Matching a desired formation energy within a set of crystals of four elements

We want to find, among 10 crystals of four elements, one whose formation energy is −2.487 eV/atom to within 0.090 eV/atom. Each candidate is calculated in turn with SevenNet-0 in SevenNet. For each candidate, the mean atomic mass is known in advance, as listed here.

| candidate | structure | mean atomic mass (u) |
|---|---|---|
| TiCu2SnO6 | R3 | 39.0 |
| ZrTiW2Si4 | Pmm2 | 77.4 |
| Sr2HfPbO6 | Fm-3m | 65.7 |
| LiGaSeS | I2_12_12_1 | 46.9 |
| Fe2Ni2PdPt3 | Cmmm | 115.1 |
| Si6GeSnO16 | C2 | 25.7 |
| LiCoIrSi | R-3m | 71.5 |
| TiNbWN3 | P3m1 | 61.1 |
| AlInAsP | Pm | 61.9 |
| BaCaTi2O6 | Pmm2 | 36.9 |

In earlier results for crystals of four elements, the mean atomic mass and the formation energy mostly rise together, those with a higher mean atomic mass having a higher formation energy. We follow this trend in choosing. For ZrTiW2Si4, the first candidate, the result is −0.381 eV/atom. Being above the target, this points to a lower mean atomic mass, so we try Si6GeSnO16 at 25.7 u. It yields −2.503 eV/atom. This is the crystal that was sought, so the search ends here.